Finding the right biaxial strain in the (001) plane for the volume per atom of Ni2CuSn (Ama2)

In this part we want to find the biaxial strain in the (001) plane at which the volume per atom of Ni2CuSn (Ama2) reaches 12.684 Å³, within 0.030 Å³. To answer this we ran calculations with PBEsol in VASP. Our choice was restricted to the settings we could actually run, which were -2.4, -1.2, 0, +1.2 and +2.4 %.

The first run, at +2.4 %, gives 13.174 Å³. Our current value is too high. From physics we expect that stretching a crystal usually gives it more volume. Following that, we chose 0 %, and it gave 12.826 Å³.

The linear estimate from the last two runs is about -1.0 %. We used -1.2 %, the nearest available setting, which gives 12.681 Å³. That lies within the tolerance of the target, so no more runs are needed.